Target: a change in volume per atom of -2.454 % ± 0.100 % for Ti2SnPbO6 (P4/mmm). Parameter varied: pressure. Method: PET-OMat-S, UPET 0.3.1. The available settings are limited to 1.5, 3, 4.5 and 6 GPa, and each run uses one of these.

An initial run at 3 GPa returns -1.709 %.

The result lies above the target. A single run cannot indicate the direction of change, so a second is made at 4.5 GPa, returning -2.502 %. The value is within the tolerance, which ends the search after two runs.